**Screening of crystals that contain gallium for a chosen band gap**

We seek, among 9 crystals that contain gallium, a crystal whose band gap equals 0.587 eV to within 0.090 eV. Each candidate is computed in turn with LDA in GPAW. Previously calculated values of the formation energy for all candidates are collected in the table that follows.

| candidate | structure | formation energy (eV/atom) |
|---|---|---|
| GaTlF4 | I-4m2 | -2.33 |
| Ga6O | R-3m | -0.34 |
| Ga4AsP3 | P-43m | -0.37 |
| Ga2Cu | P4/mmm | -0.11 |
| Al3GaP4 | Cc | -0.55 |
| AlGaInAs3 | Cm | -0.32 |
| ScGaN2 | P3m1 | -1.28 |
| Ga3In2AuAs6 | P3m1 | -0.14 |
| AlGaSbP | Pmm2 | -0.26 |

Guided by earlier results for crystals that contain gallium, in which a higher formation energy mostly accompanies a smaller band gap, the search picks candidates accordingly.

Starting with ScGaN2 yields 2.278 eV. Next is AlGaSbP, whose formation energy of -0.26 eV/atom is higher. Its result is 0.275 eV. The linear estimate for formation energy is about -0.42 eV/atom. Of the remaining candidates, Ga4AsP3 (-0.37 eV/atom) is nearest and returns 1.177 eV. Since the value is too high, AlGaInAs3 is tried next, having a higher formation energy of -0.32 eV/atom. It yields 0.564 eV. This identifies the crystal sought, which concludes the search.